A band gap of 1.345 eV, within 0.050 eV, was sought among 11 crystals that contain tin by calculating one candidate at a time with PBE in GPAW 26.7.0. Prior to these calculations, the structures were relaxed with LDA.

The following table gives the known mean atomic mass of every candidate.

<table>
<tr><th>candidate</th><th>mean atomic mass (u)</th></tr>
<tr><td>Si5Sn3 (Cm)</td><td>62.1</td></tr>
<tr><td>MoSn2 (P6_222)</td><td>111.1</td></tr>
<tr><td>RbKSn2O3 (R-3m)</td><td>58.6</td></tr>
<tr><td>Si5SnC6 (P3m1)</td><td>27.6</td></tr>
<tr><td>SnO2 (rutile)</td><td>50.2</td></tr>
<tr><td>Ba2TiSnO6 (P4/mmm)</td><td>53.7</td></tr>
<tr><td>SnC (P3m1)</td><td>65.4</td></tr>
<tr><td>K2Sn2O3 (R-3m)</td><td>51.9</td></tr>
<tr><td>Cu5AgSn2 (Pm)</td><td>82.9</td></tr>
<tr><td>ZnSnSb2 (I-42d)</td><td>106.9</td></tr>
<tr><td>SiSn3S8 (R-3m)</td><td>53.4</td></tr>
</table>

Among crystals that contain tin, a higher mean atomic mass has been found in earlier results to go mostly with a smaller band gap, and the choice of candidates was guided accordingly.

A value of 0.000 eV was obtained for the first candidate, ZnSnSb2.

This result is too low, so a candidate with a lower mean atomic mass was taken next: SnC, with a mean atomic mass of 65.4 u. It gave 0.992 eV.

A straight line through the last two results indicates a mean atomic mass near 50.6 u. Among those left, SnO2 (50.2 u) is nearest and gave 1.341 eV.

This crystal is thus the one that was looked for, and no further candidates were calculated.